**Screening of films that contain chlorine by electron affinity**

The question addressed was which of 11 films that contain chlorine would have an electron affinity of 0.92 eV with a tolerance of 0.09 eV. Calculations with HSE06 in VASP were performed on one candidate at a time. Before these calculations, the structures were relaxed with PBE.

Values of the band gap for each candidate were available from earlier calculations and are listed in the following table.

```
candidate        crystal structure    film  band gap (eV)
CdSbS2Cl(001)                 Pnma  19.2 Å            1.6
Li4AgCl5(100)               I4/mmm   5.6 Å            2.8
K2HCl(11-20)                  R-3m   8.6 Å            3.8
BaHCl(100)                  P4/nmm   6.6 Å            4.2
CsCl(001)                rock salt  14.2 Å            5.8
Li4BrCl3(11-20)               R-3m   9.3 Å            5.7
K6BrCl5(110)                  P2/m   3.9 Å            4.9
NaCuCl2(11-20)                P3m1   6.1 Å            3.8
K2BrCl(11-20)                 R-3m   9.2 Å            5.1
Cs2CdCl4(100)               I4/mmm   8.1 Å            4.4
GaCuPCl(11-20)                 R3m   7.7 Å            2.9
```

Among films that contain chlorine, a larger band gap had been found mostly to go with a smaller electron affinity in earlier results. The search made use of this trend.

The search began with Cs2CdCl4(100), which gave an electron affinity of 2.38 eV. As the value exceeded the target, the next candidate was CsCl(001), whose band gap was larger at 5.8 eV. The result was 0.96 eV. With this result the search was complete, as the crystal met the target.